Calculations with PBEsol in the unnamed plane-wave code were performed for one candidate at a time, to identify which of 13 crystals of space group Fm-3m has a refractive index of 2.14 within 0.03.

The candidates and their band gaps, as obtained in earlier calculations, are as follows.

```
candidate	band gap (eV)
Ca2ScTaO6	3.2
Tl2SiF6	4.8
PbF3	1.8
SnF3	2.7
CaSiF6	7.5
GeF3	3.5
SiF3	4.1
K2SiF6	7.5
CaSnF6	5.6
Ca2SiGeO6	2.1
Cs2SeBr6	1.7
K2TaNbO6	1.8
Sr2NbInO6	3.7
```

Earlier results for crystals of space group Fm-3m show that those with a larger band gap mostly have a lower refractive index. This trend guided the choice of candidates.

The calculation for GeF3, taken first, yields 1.61.

Too low. Moving to a smaller band gap, the next candidate is Cs2SeBr6 (1.7 eV), which yields 2.12.

This crystal meets the criterion, and the search stops here.